Goal: a maximum zone-centre phonon frequency without LO shift of 112.86 cm⁻¹ (tolerance 10.00 cm⁻¹) among 14 crystals that contain caesium. Method: PET-OMat-S in UPET 0.3.1, one candidate per run.

Known mean atomic mass of the candidates:

| candidate | structure | mean atomic mass (u) |
|---|---|---|
| CsPbI3 | cubic perovskite | 144 |
| CsSrH3 | cubic perovskite | 45 |
| CsSrF3 | cubic perovskite | 56 |
| CsRbSn2I6 | P4/mmm | 122 |
| CsSrI3 | cubic perovskite | 120 |
| CsHf2P2 | I4/mmm | 110 |
| CsZn4AsN2 | P4/mmm | 62 |
| CsCu2I3 | Cmcm | 107 |
| CsYCd8 | C2/m | 112 |
| CsRbAl2Cl6 | F-43m | 49 |
| Cs2MgPbBr6 | P4/mmm | 98 |
| Cs2TlAuI6 | P4/mmm | 143 |
| Cs2MnCuI6 | P-3m1 | 115 |
| Cs3SbAsCl9 | P3m1 | 65 |

I guide the choice by a trend seen in earlier results for crystals that contain caesium: those with a higher mean atomic mass mostly have a lower maximum zone-centre phonon frequency without LO shift. Starting candidate: CsRbAl2Cl6, result 297.56 cm⁻¹. Since the value exceeds the target, I took Cs3SbAsCl9, whose mean atomic mass is higher at 65 u. The result was 307.08 cm⁻¹. Contrary to the rule of thumb, Cs3SbAsCl9 lies further from the target. The mean atomic mass is evidently not all that counts, and I went on with further candidates. Since the value exceeds the target, I took CsCu2I3, whose mean atomic mass is higher at 107 u. The result was 143.02 cm⁻¹. The two latest results, joined by a straight line, point to a mean atomic mass of roughly 115 u. I chose Cs2MnCuI6, whose mean atomic mass of 115 u is closest, and got 142.87 cm⁻¹. To bring the value down, I picked CsSrI3, with a higher mean atomic mass (120 u), and got 128.77 cm⁻¹. Since the value exceeds the target, I took CsRbSn2I6, whose mean atomic mass is higher at 122 u. The result was 109.61 cm⁻¹. This is the crystal the search was meant to find, and no further candidates need checking.